## A chosen electron affinity sought among single layers that contain selenium

Calculations with r2SCAN+rVV10 in VASP were used to find, among 13 single layers that contain selenium, one whose electron affinity is 4.028 eV, within 0.060 eV. One candidate was calculated at a time. Before these calculations, the structures were relaxed with PBE. The table below gives the band gap for each candidate, as obtained in earlier calculations.

| candidate | band gap (eV) |
|---|---|
| Hf2Se3S | 1.003 |
| BiSbTe2Se | 0.896 |
| ScBiSb2Te4Se2 | 1.103 |
| MoSe2 | 1.546 |
| BiSb3Se6 | 0.798 |
| ScSbTe2Se | 0.666 |
| Ge4Te3Se | 0.939 |
| Mo3Se2S4 | 1.692 |
| Mo3Se4S2 | 1.613 |
| ZrHfTiSe6 | 0.422 |
| WMoSe4 | 1.573 |
| ZrHfSnSe6 | 0.412 |
| HfSe2 | 0.967 |

Earlier results for single layers that contain selenium show that those with a larger band gap mostly have a smaller electron affinity, and this was used to guide the choice of candidates.

A value of 4.499 eV was obtained for BiSbTe2Se, the first candidate. To bring the result down, ScBiSb2Te4Se2 was taken next, as its band gap of 1.103 eV is larger. It gave 4.349 eV. The last two results, joined by a straight line, reach the target at a band gap of about 1.546 eV. The candidate nearest to this, MoSe2 (1.546 eV), gave 4.025 eV. The target is met by MoSe2, which gave 4.025 eV. The search took three runs.